Which of 8 sheets that contain platinum has an ionisation energy of 5.579 eV, within 0.030 eV? The ionisation energy is calculated with rev-vdW-DF2 in CP2K 2026.2, one candidate at a time.

Earlier calculations give the mean nearest-neighbour distance of each candidate, listed below.

```
candidate,form,mean nearest-neighbour distance (Å)
PtSnSe2S2,2 layers,2.499
Pt3Se4S2,single layer,2.472
PtSnSe4,single layer,2.583
PtSnSe3S,2 layers,2.528
PtSnS4,single layer,2.446
Pt3Te2Se4,single layer,2.575
PtS2,"parallel, S over a deeper S",2.401
HfPtS4,2 layers,2.437
```

Among sheets that contain platinum, a larger mean nearest-neighbour distance has in earlier results mostly gone with a lower ionisation energy. The search makes use of this.

Starting with PtSnSe2S2, the result is 5.984 eV. This is too high, so a crystal with a larger mean nearest-neighbour distance is taken next: Pt3Te2Se4, whose mean nearest-neighbour distance is 2.575 Å. It gives 5.286 eV. The last two results, joined by a straight line, point to a mean nearest-neighbour distance near 2.543 Å. The closest remaining candidate, PtSnSe3S (2.528 Å), gives 5.559 eV. The crystal therefore meets the requirement, and the search stops after three runs.